Pressure and the volume per atom of V3Ag (Cu3Au type)

At which pressure does the volume per atom of V3Ag (Cu3Au type) reach 13.95 Å³, within 0.03 Å³? Calculations with r2SCAN in VASP answer this. We can compute results at 0, 2.5, 5 and 7.5 GPa, and at no other setting.

The search begins at 0 GPa, with a result of 14.31 Å³.

A value that is too high calls for a change of setting. Since pressure lowers the volume per atom, the change went toward 5 GPa. This gave 13.94 Å³.

This matches the target within the tolerance, so the search ends after two runs.